## Locating a crystal with a given band gap among crystals that contain nitrogen

Here the search runs over 13 crystals that contain nitrogen, seeking a band gap of 0.851 eV within 0.050 eV. We compute one candidate at a time, with PBE in FLEUR MaX-R8.1. The geometries used here come from an earlier relaxation with PBEsol. For each candidate the mean atomic mass is known in advance, as shown in the following table.

| candidate | structure | mean atomic mass (u) |
|---|---|---|
| ZnGeN2 | R-3m | 41.51 |
| YInN2 | I4_1/amd | 57.94 |
| Al2InN3 | Immm | 35.13 |
| Cr2WN3 | P-6m2 | 54.98 |
| YScAl2N4 | Pmmm | 30.48 |
| Hf7NbN8 | C2/m | 90.90 |
| Zr4Nb2C3N3 | Pm | 52.40 |
| Ga2PN | R-3m | 46.11 |
| Y2AlGa2N5 | R-3m | 41.43 |
| HfTaN2 | P4/mmm | 96.86 |
| HfWMo2N2 | P4mm | 97.04 |
| YAl2InN4 | Pmm2 | 39.21 |
| Y6ScGaN8 | P2/m | 47.51 |

For crystals that contain nitrogen, previous results suggest that the band gap is mostly smaller where the mean atomic mass is higher. The choice is guided by this.

For the first candidate, Y2AlGa2N5, the calculation gives 0.989 eV. To bring the value down, we pick Ga2PN, whose mean atomic mass of 46.11 u is higher. This yields 0.000 eV. From a straight line through the last two results, the target should lie at a mean atomic mass of about 42.08 u. Among the remaining crystals, ZnGeN2 is closest with 41.51 u. Its result is 0.833 eV. That matches 0.851 eV within the tolerance, so this crystal is the one sought, found after three runs.